## Screening crystals that contain sulfur by band gap

Using r2SCAN+D3(BJ) in GPAW 26.7.0, we search 9 crystals that contain sulfur for one with a band gap of 1.282 eV, allowing a deviation of 0.080 eV. Candidates are calculated one at a time.

We start from the volume per atom of each candidate, which earlier calculations have already provided:

```json
[
  {"candidate": "W4TeSe4S3", "structure": "P3m1", "volume per atom (Å³)": 20.0},
  {"candidate": "ZrSn3Se4S4", "structure": "P-3m1", "volume per atom (Å³)": 24.4},
  {"candidate": "NbSnSe2S2", "structure": "P3m1", "volume per atom (Å³)": 22.2},
  {"candidate": "Hf2SeS3", "structure": "Cm", "volume per atom (Å³)": 23.0},
  {"candidate": "SnS2", "structure": "Ibam", "volume per atom (Å³)": 28.9},
  {"candidate": "Mg2SeS", "structure": "P3m1", "volume per atom (Å³)": 24.1},
  {"candidate": "InPS4", "structure": "I222", "volume per atom (Å³)": 25.3},
  {"candidate": "GeS2", "structure": "CdI2 type", "volume per atom (Å³)": 19.6},
  {"candidate": "SiGeS4", "structure": "I4_1/a", "volume per atom (Å³)": 21.4}
]
```

For crystals that contain sulfur, a larger volume per atom has mostly gone together with a larger band gap in earlier results, and this helps us decide which candidate to try.

A first calculation for Mg2SeS gives 3.607 eV. Too high. The next choice is W4TeSe4S3, with a smaller volume per atom of 20.0 Å³, and it yields 0.576 eV. From a linear estimate, a volume per atom of about 21.0 Å³ should hit the target. Of the remaining crystals, SiGeS4 is closest at 21.4 Å³, and its result is 1.446 eV. The search ends without finding the crystal. As the rule guiding the search and the results so far suggest, its volume per atom should be between 20.0 Å³ and 21.4 Å³. No candidate that has not yet been tried lies in this interval. Of the crystals computed, SiGeS4 gave the closest value, 1.446 eV.